## Pressure and the lattice parameter a of Si2Ge (Cm)

The task is to find the pressure that brings the lattice parameter a of Si2Ge (Cm) to 14.5830 Å. A deviation of up to 0.0100 Å is accepted. We use SevenNet-0 in SevenNet 0.13.0. We can compute results at 0, 2, 4 and 6 GPa, and at no other setting.

We start at 0 GPa. The result is 14.6900 Å. The value so far is too high. It is known that pressure usually shortens the lattice parameters. The next run therefore used 2 GPa and gave 14.5819 Å. This meets the target of 14.5830 Å within the tolerance. The search ends after two runs.